A crystal is sought among 12 crystals with the wurtzite structure whose band gap lies within 0.200 eV of 4.198 eV. The candidates are calculated in turn with r2SCAN+rVV10, run in VASP 6.6.1. The structures used here come from an earlier relaxation with PBEsol.

The mean atomic mass of each candidate is known beforehand. The values are:

```
candidate  mean atomic mass (u)
SiGe                       50.4
CdS                        72.2
CdSe                       95.7
ZnS                        48.7
WN                         98.9
ZnO                        40.7
MgTe                       76.0
LiBr                       43.4
InP                        72.9
NbN                        53.5
AlN                        20.5
MgS                        28.2
```

For crystals with the wurtzite structure, earlier results suggest that a higher mean atomic mass usually comes with a smaller band gap, so the choice follows that trend.

We start with CdSe, which gives 1.091 eV. A candidate with a lower mean atomic mass should bring the value up. The next one is NbN, whose mean atomic mass is 53.5 u, and it gives 0.000 eV. The rule of thumb fails for NbN, whose result moved away from the target. The mean atomic mass is a guide, not a complete description, and further candidates are needed. Since the value falls short of the target, we turn to a crystal with a lower mean atomic mass, AlN (20.5 u). Its result is 4.818 eV. Linear estimate from the last two results: the target should lie at a mean atomic mass near 24.7 u. The closest remaining candidate is MgS, with 28.2 u. Its result is 4.081 eV. Since this value is within the tolerance of the target, the crystal is the one sought, found after four runs.